### Adjusting the strain along [100] under uniaxial stress to reach a set band gap in AlGa3In2As6 (Cm)

Using PBEsol in SIESTA 5.4.2, we determined the strain along [100] under uniaxial stress required for the band gap of AlGa3In2As6 (Cm) to equal 0.27 eV within 0.01 eV. Runs are available at -2, -1, 0, +1 and +2 % and at no other settings.

The first calculation, at 0 %, gave 0.30 eV. As this exceeds the target and the direction of change was not yet known, we performed a further calculation at −2 %, which yielded 0.42 eV. The step took the value away from the target. A run on the other side, at +1 %, returned 0.23 eV. No setting met the tolerance. The target of 0.27 eV lies between the results for 0 % and +1 %, which are neighbouring settings, but neither result is close enough. The nearer of the two is 0 %, with 0.30 eV, and linear interpolation between them places the target at about +0.4 %.